The search covers 15 crystals that contain aluminium, looking for a band gap of 4.6 eV with a tolerance of 0.1 eV. Each candidate is calculated separately with PBE0@PBE in GPAW. Geometries come from a separate, earlier relaxation with PBE+D3(BJ).

Each candidate comes with a known mean atomic mass, listed here.

| candidate | structure | mean atomic mass (u) |
|---|---|---|
| Al4Te2SeS | P3m1 | 59.27 |
| Al4TeSe2S | P3 | 53.19 |
| AlH3O3 | P2_1/c | 11.14 |
| AlBAsN | P-6m2 | 31.68 |
| AlB3PN3 | Pmm2 | 16.55 |
| AlGaIn2N4 | Pmm2 | 47.80 |
| AlGa2B3N6 | Amm2 | 23.57 |
| Al2SeS | R3m | 41.25 |
| Al4Se3S3 | P2/m | 44.10 |
| AlB3N4 | Imm2 | 14.43 |
| LiAlI4 | I4_1md | 90.25 |
| AlB2N3 | P6_3/mmc | 15.10 |
| AlB3P4 | Imm2 | 22.91 |
| AlInSe2 | Cm | 74.94 |
| AlGaB2N4 | Pmm2 | 21.79 |

For crystals that contain aluminium, earlier results link a higher mean atomic mass with a smaller band gap in most cases, which indicates where to look next.

The first candidate is AlH3O3, with a band gap of 8.2 eV. Since the result exceeds the target, the next choice is Al4Te2SeS, whose mean atomic mass of 59.27 u is higher. It yields 2.2 eV. Following a straight line through the two latest results, the target lies at a mean atomic mass near 40.02 u, so Al2SeS (41.25 u), the nearest remaining candidate, is tried and gives 2.6 eV. With the result below the target, the search moves to a lower mean atomic mass and takes AlB3N4 (14.43 u), which gives 4.6 eV. This crystal meets the target of 4.6 eV, so the search ends after four runs.